Searching films that contain bismuth for a target ionisation energy

This entry looks for an ionisation energy of 3.6 eV, to within 0.1 eV, among 14 films that contain bismuth, calculating one candidate at a time with PBEsol in VASP.

From earlier runs, the mean nearest-neighbour distance of each candidate is as follows.

```
candidate           crystal structure                    film  mean nearest-neighbour distance (Å)
GaInBiSb(11-20)                   R3m                   4.5 Å                                 2.70
BiPO4(001)                       Cmcm                  10.8 Å                                 1.68
BiSb(11-20)                       R3m                  11.1 Å                                 2.91
Tl2BiSbSe4(010)                  C2/m                   8.4 Å                                 2.77
Bi2SO2(100)                    I4/mmm                   7.6 Å                                 2.29
Sc4Ga3Bi2N9(10-10)                  –  8 Å, Bi at the surface                                 2.09
SrHfBiSb(11-20)                   R3m                   4.3 Å                                 2.93
KMgBi(100)                     P4/nmm                   7.3 Å                                 3.11
Bi3SbTe5Se(010)                    Cm                   8.6 Å                                 2.81
Li2ScBiS4(010)                   C2/m                   9.4 Å                                 2.48
BiSb3Te4Se2(010)                   Cm                   4.2 Å                                 2.70
Bi2TeSe(11-20)                   R-3m                   4.7 Å                                 2.74
NaBiF6(001)                     Fm-3m                  13.0 Å                                 2.04
Bi3SbTe4Se2(010)                   Cm                   8.6 Å                                 2.78
```

Within films that contain bismuth, earlier results mostly pair a larger mean nearest-neighbour distance with a lower ionisation energy. The selection follows this.

For Bi3SbTe5Se(010), the first candidate, the calculated ionisation energy is 4.8 eV. Too high. Next is KMgBi(100), which has a larger mean nearest-neighbour distance (3.11 Å), giving 3.6 eV. This is the crystal we were looking for, so the search stops here.